## How I found the strain along [0001] under uniaxial stress for a chosen volume per atom in CoPdSi4 (R-3m)

I wanted to find the strain along [0001] under uniaxial stress at which CoPdSi4 (R-3m) has a volume per atom of 14.034 Å³, give or take 0.005 Å³, and used r2SCAN in VASP to get there. The only settings I can do runs at are -3, -2, -1 and 0 %.

First I tried −3 %. That gives 13.966 Å³.

The result so far is too low, and stretching a crystal usually gives it more volume. That points to −1 %, and the run there gave 14.033 Å³.

That falls inside the tolerance, and the search took two runs in total.